The aim is to find the biaxial strain in the (11-20) plane giving WMoN2 (P-3m1) a mean nearest-neighbour distance of 2.187 Å, accurate to 0.002 Å. Each run is a PBEsol calculation in VASP. The runs are restricted to -2, -1, 0, +1 and +2 %. No other settings can be used.

The first run, at 0 %, gives 2.166 Å.

The value so far is too low. Since stretching a crystal usually moves its atoms apart, the next run moves to +2 %, which gives 2.186 Å. The result lies within the tolerance, which ends the search after two runs.